## Search over thickness of a film with (100) faces for a chosen ionisation energy of Si2CN4 (Aea2)

The task is to find the thickness of a film with (100) faces at which Si2CN4 (Aea2) has an ionisation energy of 6.51 eV, to within 0.01 eV. I use PBE in GPAW for the runs. In this workflow I am limited to the settings 5.5, 8.3, 11.1 and 13.8 Å.

The first run, at 11.1 Å, gives 6.57 eV.
That is too high, and one run does not tell me which way to go, so I make a second run at 5.5 Å. It gives 6.42 eV.
The target lies between the results at 5.5 Å and 11.1 Å, so I run at 8.3 Å, which lies between them. It gives 6.51 eV.
This result is close enough to the target of 6.51 eV, and I end the search after three runs.